Tuning the density of Si2GeC (Pmn2_1) by biaxial strain in the (001) plane

For Si2GeC (Pmn2_1), the biaxial strain in the (001) plane is sought at which the density equals 3.91 g/cm³ to within 0.01 g/cm³. The runs are done with PBE in Quantum ESPRESSO. The available settings are limited to -2.25, -1.5, -0.75 and 0 %.

A first calculation at 0 % yields 3.87 g/cm³.

So far the value was too low. The next setting, -1.5 %, lies on the side indicated by the fact that stretching a crystal usually lowers its density. Its result was 3.94 g/cm³.

A linear estimate from the last two results puts the target near -0.86 %. The closest setting is -0.75 %, which gives 3.91 g/cm³.

This lies within the tolerance of the target, so the search ends.

The following table gives every run described above, in order of execution.

```
strain (%)  density (g/cm³)
0                      3.87
-1.5                   3.94
-0.75                  3.91
```